# Target mean nearest-neighbour distance: a search across crystals that contain indium

To find which of 9 crystals that contain indium has a mean nearest-neighbour distance of 2.3146 Å within 0.0200 Å, I calculated the candidates one by one with PET-OMat-S in UPET. For all candidates, the mean atomic mass is known beforehand. The values are listed below.

| candidate | mean atomic mass (u) |
|---|---|
| AlGaIn2As4 (Pmm2) | 78.25 |
| Sr4InBi (P4mm) | 112.38 |
| ScInGeSe4 (I-4m2) | 78.33 |
| InBAsP (R3m) | 57.88 |
| Cr6InSi (Pm-3) | 56.86 |
| AlGa4InN6 (Cm) | 42.06 |
| In5As2P3 (Cm) | 81.69 |
| In2SbAs (Pmn2_1) | 106.58 |
| Ga4InAs2P3 (R3m) | 63.65 |

For crystals that contain indium, earlier calculations show that the mean nearest-neighbour distance mostly rises with the mean atomic mass: a higher mean atomic mass usually comes with a larger mean nearest-neighbour distance. This guided my choice. The first candidate is Sr4InBi, whose mean nearest-neighbour distance comes out as 3.4463 Å. To bring the result down, I turned to InBAsP, which has a lower mean atomic mass of 57.88 u. Its result is 2.1556 Å. A linear estimate from the last two points gives a mean atomic mass of about 64.59 u, so I chose Ga4InAs2P3, whose mean atomic mass of 63.65 u is the nearest among the remaining candidates. This gives 2.4196 Å. Based on the results so far and the rule that guided the search, the crystal I was looking for should have a mean atomic mass between 57.88 u and 63.65 u. None of the candidates I had not yet tried falls in that range, so I ended the search after three runs. The closest result was that of Ga4InAs2P3, with 2.4196 Å.